The lattice parameter a of LiCd2Ge (F-43m) depends on the pressure. Target: 6.591 Å, tolerance 0.009 Å. Each run is an r2SCAN+D3(BJ) calculation in GPAW. Results can be obtained only for 0, 1.5, 3 and 4.5 GPa.

At 3 GPa, the first calculation gives 6.609 Å.

The last result was too high. The next step follows because pressure usually shortens the lattice parameters. It is 4.5 GPa, which gives 6.566 Å. The search ends without a match. 3 GPa and 4.5 GPa are neighbours, and their results bracket 6.591 Å. Both miss the tolerance. The closest is 3 GPa at 6.609 Å. Linear interpolation puts the target near 3.6 GPa.